We search 13 cadmium-doped crystals for a crystal with a change in volume per atom of 1.33 %, accepting deviations up to 0.10 %. Each candidate is calculated separately with HSE06 in the unnamed code.

For each candidate, the distance to the site's neighbours is already known from previous calculations, as the table shows.

| candidate | crystal structure | defect | mean distance to neighbours (Å) |
|---|---|---|---|
| Zn3P2 | P4_2/nmc | Cd-doped, cell of 40 atoms | 2.598 |
| MgAl2O4 | Cmcm | Cd-doped, cell of 70 atoms | 2.143 |
| AlPt2 | Pnma | Cd-doped, cell of 24 atoms | 2.768 |
| MgHg3Te4 | I-42m | Cd-doped, cell of 32 atoms | 2.840 |
| ScInPdPt | F-43m | Cd-doped, cell of 32 atoms | 2.853 |
| MgSe | zinc blende | Cd-doped, cell of 54 atoms | 2.650 |
| In2Ag2Se3S | C2 | Cd-doped, cell of 32 atoms | 2.616 |
| Sc6In2O | Fm-3m | Cd-doped, cell of 36 atoms | 3.178 |
| GaPt5P | P4/mmm | Cd-doped, cell of 28 atoms | 2.839 |
| Ca3InO | Pm-3m | Cd-doped, cell of 35 atoms | 2.911 |
| WN | WC type | Cd-doped, cell of 36 atoms | 2.334 |
| Bi | R-3m | Cd-doped, cell of 32 atoms | 3.364 |
| AuSn | NiAs type | Cd-doped, cell of 32 atoms | 2.933 |

For cadmium-doped crystals, earlier results indicate that a larger distance to the site's neighbours mostly comes with a smaller change in volume per atom, so the next candidate is picked accordingly.

The first candidate is Cd-doped In2Ag2Se3S, for which the change in volume per atom comes out as -0.37 %.

Because the last result is too low, we move to Cd-doped WN, whose distance to the site's neighbours of 2.334 Å is smaller. The calculation yields 2.11 %.

The result is above the target, so we continue with Cd-doped Zn3P2, a candidate with a larger distance to the site's neighbours (2.598 Å), and obtain 1.30 %.

This lies within the tolerance around the target of 1.33 %, so this crystal is the one sought, found after three runs.